A target density among crystals that contain tellurium

Using PET-MAD-S 1.6 in UPET 0.3.1, we calculate the density of 10 crystals that contain tellurium one after the other until one of them comes within 0.1 g/cm³ of 5.2 g/cm³. The mean atomic mass is known beforehand for all candidates and is given in the following table.

```
candidate   structure  mean atomic mass (u)
Ga2TeSe        P4/mbm                  86.5
Sc2GeTe          R-3m                  72.5
Zn2TeSe          R-3m                  84.3
Nb5Te4           I4/m                 108.3
HgPbTe2          R-3m                 165.7
Zr3TeS2           R32                  77.6
AlAuTe2           R3m                 119.8
CdHg2Te2Se       P3m1                 141.3
GeSn4Te3S2       I4mm                  99.4
MgZn2BeTe4       P3m1                  84.3
```

To choose among the candidates, we relied on a trend seen in earlier results for crystals that contain tellurium: a higher mean atomic mass mostly comes with a higher density.

The first candidate is Zn2TeSe, and its density comes out as 6.7 g/cm³. To bring the value down, we take Sc2GeTe, which has a lower mean atomic mass (72.5 u). This gives 5.2 g/cm³. This crystal therefore meets the requirement, which completes the search after two runs.